# Choice of pressure for a target minimum direct gap in Zr3PbO4F6 (Fm-3m)

I ask at which pressure the minimum direct gap of Zr3PbO4F6 (Fm-3m) reaches 4.68 eV, within 0.02 eV, and answer it with HSE06@PBE calculations in GPAW. The structures used here had been relaxed beforehand with PBEsol, not with the method of the calculations themselves. For this question I am restricted to runs at 0, 4, 8, 12 and 16 GPa.

The run at 0 GPa comes first and gives 5.06 eV. I began at an extreme setting, and the value came out too high. That leaves the settings on a single side, and of these I take 8 GPa next. The result is 4.87 eV. From the last two runs, a straight line points to about 16.0 GPa. At 16 GPa, the nearest available setting, the result is 4.69 eV. So 16 GPa is the answer, with 4.69 eV, reached in three runs.